At which biaxial strain in the (001) plane does the mean nearest-neighbour distance of Fe2CoNi (P4/mmm) reach 2.4484 Å, to within 0.0020 Å? Calculations with PET-OMat-S in UPET are used to find out. The choice of settings is limited to -2, -1, 0, +1 and +2 %, and no further values can be calculated.

We begin at 0 %, which gives 2.4624 Å. The current value is too high. It is known that stretching a crystal usually moves its atoms apart, so the appropriate next step is -1 %, for which the value is 2.4539 Å. Drawing a straight line through the last two results, we expect the target at about -1.6 %. The nearest setting we can use is -2 %. It gives 2.4484 Å. This is within the tolerance of the target, and the search is complete.

The following table summarises each run in turn, in the order in which the calculations were done.

```json
[
  {"strain (%)": 0, "mean nearest-neighbour distance (Å)": 2.4624},
  {"strain (%)": -1, "mean nearest-neighbour distance (Å)": 2.4539},
  {"strain (%)": -2, "mean nearest-neighbour distance (Å)": 2.4484}
]
```